Which of 11 crystals of space group P-62m has a maximum zone-centre phonon frequency without LO shift of 306 cm⁻¹, within 20 cm⁻¹? The maximum zone-centre phonon frequency without LO shift is calculated with PBEsol in VASP 6.6.1, one candidate at a time. For each candidate, the mean nearest-neighbour distance from earlier calculations is as follows.

```
candidate	mean nearest-neighbour distance (Å)
Mg2Ge	2.75
Ru2Si	2.36
Ta2WN3	2.05
ScIrSb	2.72
Zr3Al3Cu2Rh	2.59
Ti3Co3Si2Ge	2.39
KSe	2.86
LiO	1.76
InAg5	2.89
TiTaSi	2.55
CaLiP	2.74
```

Earlier results show a pattern for crystals of space group P-62m. Those with a larger mean nearest-neighbour distance mostly have a lower maximum zone-centre phonon frequency without LO shift, which guides the next pick.

1. First: KSe, with a maximum zone-centre phonon frequency without LO shift of 261 cm⁻¹.
2. The result falls short, so the search moves to a smaller mean nearest-neighbour distance: Mg2Ge (2.75 Å) yields 306 cm⁻¹.

That matches the target of 306 cm⁻¹, so this is the crystal sought. The search ends after two runs.